**Matching a target longitudinal speed of sound within a set of crystals with the wurtzite structure**

Which of 10 crystals with the wurtzite structure has a longitudinal speed of sound of 5.276 km/s, within 0.300 km/s? We calculate the longitudinal speed of sound with GFN1-xTB in tblite 0.8.0, one candidate at a time.

The table below lists the volume per atom for each candidate, taken from earlier calculations.

| candidate | volume per atom (Å³) |
|---|---|
| CuCl | 20.915 |
| BN | 5.907 |
| AlAs | 21.690 |
| BP | 11.982 |
| CuBr | 24.532 |
| InAs | 28.126 |
| GeSn | 28.267 |
| CuI | 29.722 |
| BeSe | 17.039 |
| AlP | 21.506 |

Earlier results for crystals with the wurtzite structure show that those with a larger volume per atom mostly have a lower longitudinal speed of sound. We use this to guide the choice. For BN, our first candidate, the calculation gives 15.792 km/s. Too high. Next is InAs, whose volume per atom is larger, at 28.126 Å³. Its result is 3.579 km/s. A linear estimate gives a volume per atom of about 25.039 Å³ for the target. The nearest remaining candidate is CuBr (24.532 Å³), which gives 3.671 km/s. Since we are below the target, we move to a smaller volume per atom and try AlP, with a volume per atom of 21.506 Å³. This gives 7.265 km/s. Drawing a straight line through the last two points, we expect the target at a volume per atom of about 23.181 Å³. We pick AlAs, whose volume per atom of 21.690 Å³ is nearest, and get 5.154 km/s. This lies within the tolerance of the target, so we have found our crystal.